Task: find the biaxial strain in the (010) plane at which Si2GeO6 (C222) has a volume per atom of 15.083 Å³, give or take 0.010 Å³. Each run uses PBE in SIESTA 5.4.2. We can only run the calculations at 0, +1, +2 and +3 %.

The first run is at 0 %. It gives 14.911 Å³.

The result so far is too low. Physics gives a guide here: stretching a crystal usually gives it more volume. Following it, we choose +1 % and obtain 15.008 Å³.

A linear estimate from the last two points puts the target near +1.8 %. We run at +2 %, the closest setting on offer, and get 15.085 Å³.

This meets the target of 15.083 Å³. We stop here.